Which of these 10 crystals that contain oxygen has a minimum direct gap of 4.339 eV, within 0.090 eV? We calculate the minimum direct gap for one candidate at a time, using HSE06+D3(BJ)-ATM in the unnamed plane-wave code. Keep in mind that the structures were first relaxed with PBEsol, and only then were the values calculated with another method. Before we start, the table shows the known mean atomic mass of every candidate.

```
candidate   structure  mean atomic mass (u)
Ba2TaBiO6       Fm-3m                  76.1
Ba2TaBiO6        C2/m                  76.1
SiGeO4         I4_1md                  27.5
ZrSiO4       I4_1/amd                  30.6
SnSiO4         I4_1md                  35.1
LaScO3           Pnma                  46.4
Ba2TiSnO6        Amm2                  53.7
ScZnAlO4          R3m                  28.8
LuTa4AgO12        P-1                  66.6
LiBiO2           R-3m                  62.0
```

To choose well, we use what earlier results show for crystals that contain oxygen, namely that a higher mean atomic mass mostly comes with a smaller minimum direct gap.

Our first candidate, ScZnAlO4, gives 5.096 eV.

Since the result is too high, the next candidate should have a higher mean atomic mass. We take SnSiO4 (35.1 u) and get 4.313 eV.

This is the one we were after, with the target of 4.339 eV met, and the search ends after two runs.